### Selection among crystals that contain arsenic by effective hole mass

Problem: which of 11 crystals that contain arsenic has an effective hole mass of 0.182 mₑ within 0.010 mₑ? The effective hole mass is calculated one candidate at a time with GLLB-SC in GPAW 26.7.0. Before the calculations reported here, each structure was relaxed using HSE06. Known band gap of the candidates (earlier calculations):

| candidate | band gap (eV) |
|---|---|
| GaBAsP (R3m) | 1.19 |
| CdSiAs2 (I-42d) | 1.32 |
| Mg2SiSnAs4 (I-4) | 2.17 |
| KMg4As2P (P4/mmm) | 2.63 |
| MgGeAs2 (I-42d) | 1.63 |
| Cd2Si2SbAs3 (C2) | 0.92 |
| B4AsP3 (I-42m) | 1.76 |
| Cd2Si2Sb3As (C2) | 0.64 |
| ZnCdSi2As4 (I-4) | 1.55 |
| CdSiSbAs (I2_12_12_1) | 0.60 |
| SrCa2AsN (P4/mmm) | 1.75 |

Rule from earlier results, limited to crystals that contain arsenic: a larger band gap mostly goes with a larger effective hole mass. This rule guides the choice. Calculation begins with SrCa2AsN, which gives 0.355 mₑ. Too high. Next: GaBAsP, with a smaller band gap (1.19 eV). Result: 0.227 mₑ. A straight line through the last two results puts the target at a band gap of about 0.99 eV. Of the crystals left, Cd2Si2SbAs3 comes nearest, with 0.92 eV, and gives 0.127 mₑ. Outcome after three runs: no match. Expected range of band gap, from the results and the search rule: 0.92 eV to 1.19 eV. Untried candidates in this range: none. Closest result: GaBAsP, at 0.227 mₑ.